# Looking through crystals of three elements for a given maximum zone-centre phonon frequency without LO shift

I looked for a crystal among 17 crystals of three elements whose maximum zone-centre phonon frequency without LO shift is 376.75 cm⁻¹, allowing 20.00 cm⁻¹ either way, using MACE-MPA-0 in MACE on one candidate at a time.

For reference, here is the volume per atom of every candidate from earlier calculations.

| candidate | volume per atom (Å³) |
|---|---|
| HfNb3N4 (I4/mmm) | 11.21 |
| Li2InNi (F-43m) | 15.08 |
| Ti2SiC (Pmmn) | 12.99 |
| AlNiAu (I-4m2) | 17.03 |
| Cd5Se4O (I4/mmm) | 21.98 |
| HfVH3 (Cmcm) | 8.53 |
| LaSO (Cmce) | 19.65 |
| Pb2TeSe (P3m1) | 41.44 |
| ZrCoAs (half-Heusler) | 16.60 |
| SiGe2Pb (Pmm2) | 26.51 |
| FeMo4Se8 (F-43m) | 20.58 |
| NbCo2Cu (P3m1) | 13.33 |
| In2CuSn2 (C2/c) | 24.14 |
| Pd6SiGe2 (P-6) | 15.20 |
| NbAg3S4 (P-43m) | 29.01 |
| Nb2RuC (P6_3/mmc) | 14.11 |
| Pb5Se3S2 (C2/m) | 29.04 |

In earlier results for crystals of three elements, the volume per atom and the maximum zone-centre phonon frequency without LO shift mostly move in opposite directions, with a larger volume per atom usually meaning a lower maximum zone-centre phonon frequency without LO shift. This guides my choice.

The first run, on ZrCoAs, gives 243.89 cm⁻¹. The value falls short, so the next candidate is Ti2SiC, with the smaller volume per atom of 12.99 Å³. I get 628.24 cm⁻¹. Going by a straight line through the last two results, the target lies near a volume per atom of 15.35 Å³. The closest remaining candidate is Pd6SiGe2, at 15.20 Å³, which gives 300.83 cm⁻¹. The last two results define a straight line that reaches the target at a volume per atom of about 14.69 Å³. Of the candidates not yet calculated, Li2InNi (15.08 Å³) is closest, and its result is 385.99 cm⁻¹. I stopped here, since this crystal fits the target of 376.75 cm⁻¹.